At what pressure does the mean nearest-neighbour distance of LaScO3 (P3m1) come to 2.188 Å, within 0.001 Å? To find out, we ran r2SCAN calculations in VASP at several settings. Only the settings 0, 1.5, 3 and 4.5 GPa are available for runs, so the search is limited to these.

At 0 GPa, the first calculation yields 2.195 Å. Our current value is too high. Physics points the way here: pressure usually brings the atoms closer together. Following that, we moved to 1.5 GPa and obtained 2.192 Å. A straight line through the last two runs reaches the target at about 3.5 GPa. The nearest available setting is 3 GPa, and it gives 2.188 Å. With that, the result sits within the tolerance of the target, and the search closes after three runs.